Task: find the pressure at which CaTiO3 (cubic perovskite) has a lattice parameter a of 3.7934 Å, give or take 0.0050 Å. Each run uses PBEsol in VASP 6.6.1. Calculations can be run at 0, 4, 8, 12 and 16 GPa, and at no other setting.

Run one, at 4 GPa, returns 3.8185 Å. The current value is too high. It is known that pressure usually shortens the lattice parameters. This points towards 12 GPa, which gives 3.7730 Å. Fit a straight line to the last two points. It meets the target at about 8.4 GPa. So the next run is at 8 GPa, the nearest setting, and gives 3.7948 Å. The result falls within the tolerance. No further runs are needed.